Goal: a basal-plane Drude plasma energy of 5.56 eV ± 0.02 eV for PdTe (NiAs type), by varying the biaxial strain in the (0001) plane. Calculations: PBEsol, VASP. Only the settings -1.5, -0.75, 0, +0.75 and +1.5 % are available for runs.

The first run, at 0 %, gives 5.41 eV. Too low, and one run shows no direction, so a second run follows at −1.5 %: 5.19 eV. A linear estimate puts the target at about +1.02 %, so +0.75 % is next and gives 5.55 eV. This meets the target: +0.75 % gives 5.55 eV, after three runs.